### Which of the crystals that contain magnesium has the wanted volume per atom

I was looking for one among 12 crystals that contain magnesium with a volume per atom of 18.86 Å³, to within 0.50 Å³. Each candidate was calculated in turn in GPAW using PBEsol. The mean atomic mass of each candidate was already known and is listed below.

\begin{tabular}{lr}
\hline
candidate & mean atomic mass (u) \\
\hline
MgPbF6 (P4/mmm) & 43 \\
MgZnAgPb (F-43m) & 101 \\
MgCuO2 (P-6m2) & 30 \\
Li3MgTl4 (P-4m2) & 108 \\
MgCd2S3 (Imm2) & 58 \\
MgSn2SeS2 (I4/mmm) & 67 \\
KNaMgF4 (I4mm) & 23 \\
Mg2ZrHfO6 (P4/mmm) & 41 \\
MgCdS2 (Cm) & 50 \\
Mg2MoB6 (P6/mmm) & 23 \\
MgHgS2 (R3m) & 72 \\
MgTl (CsCl type) & 114 \\
\hline
\end{tabular}

I relied on a trend seen in earlier results for crystals that contain magnesium: a higher mean atomic mass mostly came with a larger volume per atom. My first pick was Mg2MoB6, with a result of 9.14 Å³. That was too low, so I took a crystal with a higher mean atomic mass next: MgHgS2, with a mean atomic mass of 72 u. It gave 24.02 Å³. Joining the last two results with a straight line gave about 55 u for the mean atomic mass needed. I picked MgCd2S3 (58 u), the nearest one left, and got 23.87 Å³. Too high, so I moved to a lower mean atomic mass and tried MgCuO2, whose mean atomic mass is 30 u. The result was 10.87 Å³. A straight line through the last two results put the target at a mean atomic mass of about 47 u. Of the crystals left, MgCdS2 came nearest (50 u), and it gave 23.52 Å³. The last two points, on a straight line, pointed to a mean atomic mass of about 43 u. Among the remaining crystals, MgPbF6 with 43 u was closest. It gave 17.87 Å³. No untried candidate had a mean atomic mass between 43 u and 50 u, which is where the results and the search rule placed the crystal we were after. I closed the search at that point. The closest value came from MgPbF6, at 17.87 Å³.